Locating the wanted formation energy among crystals of space group I-42d that contain antimony

Goal: a formation energy of 0.13 eV/atom, within 0.01 eV/atom, among 11 crystals of space group I-42d that contain antimony. One candidate per run, calculated with PBEsol in VASP.

Earlier calculations give the volume per atom of each candidate:

```
candidate  volume per atom (Å³)
CdSiSb2                   29.86
InAlSb2                   31.79
GaInSb2                   31.46
CuSbN2                    13.19
CdSnSb2                   34.28
ZnSnSb2                   31.08
GaAlSb2                   28.98
NaSbN2                    15.49
ZnSiSb2                   27.16
MgGeSb2                   31.18
BSi2Sb                    18.30
```

For crystals of space group I-42d that contain antimony, the formation energy is mostly lower where the volume per atom is larger, according to earlier results. The next candidate is chosen on this basis.

The search starts with CdSiSb2, whose formation energy comes out as 0.09 eV/atom.

Next, with a smaller volume per atom: ZnSiSb2 (27.16 Å³), giving 0.06 eV/atom.

For ZnSiSb2, the result moved the wrong way despite its volume per atom, so the rule of thumb is not exact. The search goes on. To raise the result, BSi2Sb is tried, with a smaller volume per atom of 18.30 Å³. It gives 0.13 eV/atom.

The search stops here, since this crystal matches 0.13 eV/atom.